Our question is simple to state: what strain along [100] under uniaxial stress brings the volume per atom of Si5Sn2C (Cmm2) to 20.071 Å³, to within 0.010 Å³? Calculations with PBEsol in ABINIT will tell us. Runs are available at -3, -2, -1 and 0 % and at no other settings.

We start at 0 % and get 20.215 Å³.
It helps to recall that stretching a crystal usually gives it more volume. With the value too high, this points us toward −1 %, which gives 20.132 Å³.
Drawing a straight line through the last two results, we expect the target near −1.7 %. We run at −2 %, the closest setting we can use, and get 20.068 Å³.
This result is close enough to the target, so the search stops after three runs.